# SrHfO3 (cubic perovskite): band gap against pressure

We search for the pressure that brings the band gap of SrHfO3 (cubic perovskite) to 3.818 eV. The tolerance is 0.005 eV. All runs use PBE in VASP. Runs are possible only at 0, 3, 6 and 9 GPa.

We start at 6 GPa. The result is 3.804 eV. The value is too low. With one point the direction is unclear. At 3 GPa, the second run gives 3.773 eV. The last step went the wrong way. The next run is at 9 GPa, on the other side. It gives 3.831 eV. The target of 3.818 eV lies between the results for 6 GPa and 9 GPa. Neither result is within the tolerance. The closer one is 9 GPa, with 3.831 eV. A straight line between the two results reaches the target at about 7.6 GPa.

The following table collects every run, in order of execution.

| pressure (GPa) | band gap (eV) |
|---|---|
| 6 | 3.804 |
| 3 | 3.773 |
| 9 | 3.831 |